The aim is to find, among 8 crystals that contain aluminium, one with an effective hole mass of 0.24 mₑ ± 0.02 mₑ. Candidates are calculated one by one with RPBE+D3 in GPAW. The geometries used here come from a prior PBE relaxation. For each candidate, the minimum direct gap from earlier calculations is shown in the table.

| candidate | structure | minimum direct gap (eV) |
|---|---|---|
| Al5GaN6 | P31m | 3.67 |
| Al2AsP | Cm | 1.61 |
| AlGa2As3 | P6_3mc | 0.66 |
| AlGa3O6 | Cm | 2.59 |
| AlGa2P3 | P6_3mc | 1.67 |
| AlGa2N3 | P6_3mc | 2.45 |
| AlGaInP3 | P3m1 | 1.14 |
| AlIn5P6 | P3m1 | 0.84 |

Among crystals that contain aluminium, earlier results link a larger minimum direct gap to a larger effective hole mass in most cases. We use this to choose.

First candidate: AlGa2P3. Result: 0.30 mₑ. This is too high. A crystal with a smaller minimum direct gap is next: Al2AsP, with 1.61 eV. It gives 0.30 mₑ. To bring the value down, a crystal with a smaller minimum direct gap is chosen. This is AlGaInP3 (1.14 eV), which gives 0.25 mₑ. This crystal matches the target. No further candidates are needed.